Here we ask which of 12 crystals that contain tin comes within 0.04 Å of a mean nearest-neighbour distance of 2.44 Å. Calculations with PBEsol in SIESTA are run for one candidate after another. The following table gives the known mean atomic mass for every candidate.

```
candidate              mean atomic mass (u)
Pd3Sn (Cu3Au type)                      109
Cu3AuSn4 (P-3m1)                        108
Ge3Sn3N8 (R3)                            49
Cu2Ag3AuSn2 (R3m)                       111
YSn3 (Cu3Au type)                       111
GeSn3O8 (I-42m)                          46
Si4Ge3Sn (Pmm2)                          56
MgCuSn (half-Heusler)                    69
Si7Sn (Pmm2)                             39
ZrSi2SnO8 (Immm)                         33
SiGeSnO6 (P2)                            35
SiSn (P-3m1)                             73
```

Among crystals that contain tin, a higher mean atomic mass usually goes with a larger mean nearest-neighbour distance, according to earlier results. This helps us decide which candidate to try next.

Starting with Cu2Ag3AuSn2, we find a mean nearest-neighbour distance of 2.80 Å. The value lies above the target, so we turn to SiSn, whose mean atomic mass of 73 u is lower. It comes out at 2.55 Å. From a straight line through the previous two results, the target should sit at a mean atomic mass near 56 u. The best match left is Si4Ge3Sn, whose mean atomic mass is 56 u, and it gives 2.44 Å. This is the crystal we were looking for.